We search 11 crystals of three elements for a mean nearest-neighbour distance of 2.70 Å, allowing 0.02 Å. The mean nearest-neighbour distance of each candidate is computed separately with PBE in VASP. The table below lists the mean atomic mass of each candidate, which is already known:

```
candidate          mean atomic mass (u)
LaCrGe2 (Cmcm)                       84
Na2MnO3 (C2/m)                       25
ZrWN2 (P4/mmm)                       76
Y2ZnSe4 (spinel)                     80
NdHS (P4/nmm)                        59
Ta2SiGe (Pmmm)                      116
Cd3Se2S (Cm)                         88
Al4InSb5 (Imm2)                      83
ScGa2Au (Heusler)                    95
Mn6GeSn (P4/mmm)                     65
Co2NiCu3 (P-3m1)                     61
```

The choice is guided by earlier results for crystals of three elements: where the mean atomic mass is higher, the mean nearest-neighbour distance is mostly larger as well. First, NdHS: the result is 2.55 Å. The result falls short of the target. We move to a higher mean atomic mass and take Y2ZnSe4 (80 u), which yields 2.63 Å. A straight line through the last two results puts the target at a mean atomic mass of about 98 u. Of the remaining candidates, ScGa2Au comes nearest (95 u), and it gives 2.86 Å. From the last two results, a linear estimate points to a mean atomic mass of roughly 85 u. Among those left, LaCrGe2 is closest with 84 u. It returns 2.71 Å. The result is close enough to 2.70 Å, and this crystal completes the search.